Finding the pressure that sets the mean nearest-neighbour distance of Al2CoNi (P4/mmm)

At what pressure does the mean nearest-neighbour distance of Al2CoNi (P4/mmm) reach 2.4321 Å, to within 0.0010 Å? We answer this with calculations using rSCAN in VASP 6.6.1. Runs are available at 0, 1.5, 3, 4.5 and 6 GPa only, so the answer must be sought among these settings.

At 0 GPa the calculation gives 2.4546 Å. Our value is too high at this stage. Since pressure usually brings the atoms closer together, the next setting to try is 3 GPa, and it gives 2.4418 Å. The direction was correct but the distance too small, so 6 GPa comes next, giving 2.4299 Å. The target lies between the results at 3 GPa and 6 GPa, so the next run is at 4.5 GPa, between the two. It gives 2.4358 Å. The search therefore ends without a setting that satisfies the tolerance. Settings 4.5 GPa and 6 GPa are neighbours and their results bracket 2.4321 Å, yet both miss it by too much. The best we can offer is 6 GPa, with 2.4299 Å, and a linear estimate puts the target at about 5.4 GPa.